At which pressure does Sc2AlIn3N6 (P1) have a minimum direct gap of 1.86 eV, to within 0.01 eV? We address this with PBE calculations in GPAW 26.7.0. The set of possible settings was limited to 0, 2.5, 5 and 7.5 GPa.

The starting point is 0 GPa. It gives 1.68 eV. Since the first setting lies at one end of the range, a result that is too low leaves only one side open. The search moves to 2.5 GPa. This run gives 1.74 eV. A linear estimate from the last two points puts the target near 7.5 GPa. We run at 7.5 GPa, the closest setting available. The result is 1.85 eV. The result is within the tolerance. No further runs are needed.

The table below lists all runs described above, in the order in which they were made.

```
pressure (GPa)  minimum direct gap (eV)
0                                  1.68
2.5                                1.74
7.5                                1.85
```